I look among 12 crystals that contain indium for one with a minimum direct gap of 0.7 eV, within 0.1 eV. Each candidate is calculated separately with PBE in ABINIT.

For each candidate I already have the mean atomic mass, shown in the table below.

```
candidate          mean atomic mass (u)
AlInBN3 (Cm)                         32
Ga5InAs3P3 (P3m1)                    65
AlGa2In3N6 (Cm)                      50
In5AsP4 (I-4m2)                      77
AlIn3O6 (R3)                         47
Sc2InBN4 (Cm)                        34
Al3Ga2InN6 (P31m)                    35
In2O3 (C2/m)                         56
AlIn3N4 (Pmm2)                       53
ScGaIn2N4 (Cm)                       50
Y2InBN4 (Cm)                         45
Ga3InB4O12 (R32)                     28
```

For crystals that contain indium, a higher mean atomic mass has mostly gone with a smaller minimum direct gap in earlier results, and this guides my choice. My first calculation is for In5AsP4, which gives 0.2 eV. The result is below the target. I therefore choose In2O3, with a lower mean atomic mass of 56 u, and get 0.7 eV. That fits 0.7 eV within the tolerance, and the search ends after two runs.